The question addressed here is what strain along [11-20] under uniaxial stress gives AlGa2InS6 (R3) a volume per atom of 19.088 Å³, within 0.010 Å³. It is answered by a sequence of PBE+D3 calculations in CP2K. Calculations are available only at the following settings: -1.5, 0, +1.5 and +3 %.

Starting at 0 %, the value obtained is 19.172 Å³. So far the result is too high. It is known that stretching a crystal usually gives it more volume. The search therefore moves to −1.5 %, which yields 19.084 Å³. This value meets the target of 19.088 Å³ within the tolerance, which concludes the search.